Identifying one of the crystals that contain aluminium with a specified volume per atom

Target for this search: a volume per atom of 22.376 Å³, within 0.500 Å³, among 12 crystals that contain aluminium. The candidates are calculated one by one with LDA in SIESTA.

The mean atomic mass is already known for every candidate and is listed below.

| candidate | structure | mean atomic mass (u) |
|---|---|---|
| MgAl | P2/m | 25.6 |
| Al4Sb3N | P-4m2 | 60.9 |
| AlGaPbO4 | Cc | 52.6 |
| AlInSe3 | R-3c | 75.7 |
| Al3GaSb3As | Cm | 73.9 |
| ScAl6GaN8 | P1 | 24.3 |
| Al3NiPtRu | P4mm | 72.6 |
| AlCuO2 | R-3m | 30.6 |
| AlBAs2 | P-3m1 | 46.9 |
| CaAl2 | cubic Laves | 31.3 |
| Sr2TaAlO6 | Fm-3m | 47.9 |
| MgAl2O4 | spinel | 20.3 |

Earlier results for crystals that contain aluminium show that those with a higher mean atomic mass mostly have a larger volume per atom. This trend guides the choice of candidates here.

The search began with AlBAs2. Its volume per atom came out as 17.600 Å³. The result falls short of the target. The next candidate is therefore Al4Sb3N, whose mean atomic mass is higher at 60.9 u. Its result was 22.322 Å³. The result matches the target of 22.376 Å³, so this is the crystal that was looked for. The search took two runs.